We want the biaxial strain in the (001) plane that brings the strain normal to the plane of WMoO6 (P4/nmm) to 1.80 %, give or take 0.30 %. Calculations with PBEsol, run in VASP, are used to find it. Worth bearing in mind that runs are limited to -3, -1.5, +1.5 and +3 %.

We begin at +3 %, which gives -2.18 %. Current result too low. Physically, a crystal that is stretched in a plane usually gets thinner across it. That points towards -1.5 %, which returns 1.67 %. With 1.67 % at -1.5 %, the target of 1.80 % is met, and the search ends after two runs.